Finding the pressure that gives V2Zn2O7 (C2/m) its target lattice parameter a

The question for V2Zn2O7 (C2/m) is at which pressure its lattice parameter a reaches 6.580 Å, within 0.040 Å. We answer it with PBE calculations in VASP. Keep in mind that the calculations can only be done at 0, 3, 6 and 12 GPa.

We start at 0 GPa and get 7.057 Å. So far the result is too high. We know that pressure usually shortens the lattice parameters, so that points to 3 GPa as the next setting. It gives 6.561 Å. That is inside the tolerance, so the search stops here after two runs.